### Selecting among crystals that contain molybdenum by volume per atom

This section records a search among 13 crystals that contain molybdenum for one with a volume per atom of 11.4 Å³, with a tolerance of 0.2 Å³. Candidates are calculated one after another with HISS+SOC using the unnamed plane-wave code. The search is guided by the mean atomic mass, known for all candidates and given below.

| candidate | structure | mean atomic mass (u) |
|---|---|---|
| HfTi2MoSi4 | Pm | 60.31 |
| TaAlMoC | P6_3mc | 78.97 |
| Ta3MoN4 | P-6m2 | 86.85 |
| Ti3MoN4 | P-6m2 | 36.95 |
| VMo7 | P4/mmm | 90.32 |
| TiMo7 | P4/mmm | 89.94 |
| V3MoN4 | P-6m2 | 38.10 |
| RhIrMo6 | Pm-3 | 108.85 |
| W3MoN4 | P-6m2 | 87.94 |
| TaMoN | P4/nmm | 96.97 |
| WMoN2 | P3m1 | 76.95 |
| V3Mo | P4/mmm | 62.19 |
| TaMo7 | P4/mmm | 106.57 |

For crystals that contain molybdenum, previous results indicate that the mean atomic mass and the volume per atom tend to rise together, a higher mean atomic mass mostly accompanying a larger volume per atom. The next candidate is chosen with this in mind.

The search starts with RhIrMo6, which gives 14.9 Å³. The value is too high. A crystal with a lower mean atomic mass is taken next, WMoN2 (76.95 u), and gives 11.4 Å³. Being within the tolerance, this crystal satisfies the search, and no further candidates are examined.